Sought: a crystal among 11 crystals of four elements whose Debye temperature is 282.3 K, within 10.0 K. The Debye temperature is obtained with SevenNet-0 in SevenNet 0.13.0, for one candidate at a time.

For each candidate, the mean nearest-neighbour distance had already been calculated. These values are collected in the table below.

| candidate | mean nearest-neighbour distance (Å) |
|---|---|
| CoNi2RuSi8 (Cm) | 2.3209 |
| NaYSeS (Cm) | 2.8294 |
| EuZn2AsP (P3m1) | 2.6074 |
| Ca2HfRuO6 (C2/m) | 2.0882 |
| Co2NiRuSi8 (R3m) | 2.3284 |
| CaHf2PbO6 (P4/mmm) | 2.2223 |
| TiTaNbAl9 (Cm) | 2.7031 |
| Na2CuW2O8 (P-1) | 1.9380 |
| Ba3Ti2TaO9 (P-3m1) | 2.1854 |
| Y3InP3N (P4/mmm) | 2.7395 |
| ScAl2InO6 (R3) | 1.9375 |

The choice was guided by earlier results for crystals of four elements, in which the Debye temperature is mostly lower where the mean nearest-neighbour distance is larger.

1. Ba3Ti2TaO9 is calculated first. A Debye temperature of 474.3 K is obtained.
2. The last value lies above the target. Moving to a larger mean nearest-neighbour distance, TiTaNbAl9 (2.7031 Å) is calculated, and 310.9 K is obtained.
3. A straight line through the last two results puts the target at a mean nearest-neighbour distance of about 2.7937 Å. Of the remaining candidates, NaYSeS comes closest with 2.8294 Å, and it gives 277.0 K.

The target of 282.3 K is matched within the tolerance by this crystal, and the search was closed after three runs.